Calculations with PBEsol in GPAW 26.7.0 are used to find which of 10 crystals of space group Fd-3m has a maximum atomic spin moment of 1.504 μB to within 0.050 μB, treating one candidate at a time. The following table gives, for each candidate, the volume per atom taken from earlier calculations.

```json
[
  {"candidate": "CrS2", "volume per atom (Å³)": 16.79},
  {"candidate": "V3O4", "volume per atom (Å³)": 10.22},
  {"candidate": "MnS2", "volume per atom (Å³)": 17.11},
  {"candidate": "Fe3N4", "volume per atom (Å³)": 8.76},
  {"candidate": "Fe3O4", "volume per atom (Å³)": 10.24},
  {"candidate": "KFeO2", "volume per atom (Å³)": 17.82},
  {"candidate": "CoCu", "volume per atom (Å³)": 10.95},
  {"candidate": "Fe3S4", "volume per atom (Å³)": 14.33},
  {"candidate": "Fe3C4", "volume per atom (Å³)": 9.18},
  {"candidate": "Co", "volume per atom (Å³)": 11.09}
]
```

In earlier results for crystals of space group Fd-3m, the maximum atomic spin moments and volumes per atom mostly rise together: a larger volume per atom goes with a larger maximum atomic spin moment. The search draws on this. For KFeO2, the first candidate, the result is 2.355 μB. To bring the result down, a candidate with a smaller volume per atom is needed. The next calculation is for Fe3S4, with a volume per atom of 14.33 Å³, and gives 1.494 μB. This lies within the tolerance, and the crystal is accordingly the one being looked for.